Using UPET with PET-MAD-S 1.6+D3(BJ), we determined which strain along [11-20] under uniaxial stress brings the mean nearest-neighbour distance of Mo2SeS3 (P3m1) to 2.422 Å, allowing a deviation of 0.001 Å. Runs are available at 0, +1.2, +2.4 and +3.6 % and at no other settings.

Starting at 0 %, we obtain 2.425 Å. Since the first run was made at an extreme setting and the value obtained was too high, the remaining settings all lie on one side. Of these, +2.4 % is the next, and it gives 2.419 Å. The last two values, joined by a straight line, point to about +1.2 %. Since +1.2 % is the closest available setting, it was used next and gives 2.422 Å. As this falls within the tolerance, the search stops, having taken three runs in total.